We searched for the biaxial strain in the (0001) plane that gave KSrCO3F (P-6m2) a minimum direct gap of 4.143 eV, within 0.008 eV. The calculations used PBE in GPAW. We could run the calculations at -2, -1, 0, +1 and +2 % and at no other settings.

The search began at 0 %, which gave 4.109 eV.

That was too low. One run did not show which way to go, so we tried -2 %. It gave 4.182 eV.

From the last two runs, a straight line gave about -0.9 %. We took -1 %, the closest available. It gave 4.148 eV.

This lay within the tolerance of the target, so we stopped.